Goal: find the strain along [0001] under uniaxial stress that brings the mean nearest-neighbour distance of InCuO2 (R-3m) to 1.923 Å, give or take 0.001 Å. Method: PBE, code: Quantum ESPRESSO 7.5. Only -3, -2, -1 and 0 % are available as settings for a run.

Our first setting is 0 %. It gives 1.938 Å. Our last value was too high, and since stretching a crystal usually moves its atoms apart, we know where to look next. The run at -2 % gives 1.923 Å. That is close enough to 1.923 Å to count, so the search ends after two runs.